**The strain along [001] under uniaxial stress at which ZnPdP4 (Pc) reaches the wanted band gap**

For ZnPdP4 (Pc), we want a band gap of 0.934 eV (within 0.010 eV) and ask which strain along [001] under uniaxial stress gives it. Calculations with HSE06@PBE in GPAW 26.7.0 were used to find out. The geometries were relaxed first, using PBEsol, and then kept fixed for these calculations. Our choice was restricted to the settings we could actually run, which were -3, -2, -1 and 0 %.

The run at -3 % comes out at 0.845 eV.

The value from the first run, at the extreme setting, was too low. With only one direction left to go, we moved on to -2 %. This run gave 0.939 eV. This meets the target of 0.934 eV within the tolerance, which ends the search.